Here the task is to find which pressure gives MgSnO2 (Pm) a lattice parameter c of 10.702 Å, within 0.020 Å, and PBE+D3(BJ) calculations in VASP 6.6.1 do the work. Now, runs can be done at 0, 2.5, 5 and 7.5 GPa, but not at any other setting.

Beginning at 0 GPa, the result is 11.009 Å. The value so far is too high, and since pressure usually shortens the lattice parameters, the next setting to try is 2.5 GPa, which gives 10.892 Å. From the last two runs, a straight line suggests about 6.6 GPa. So 7.5 GPa is next, being the nearest we have, and it comes out at 10.706 Å. That result is within the tolerance, and the search ends.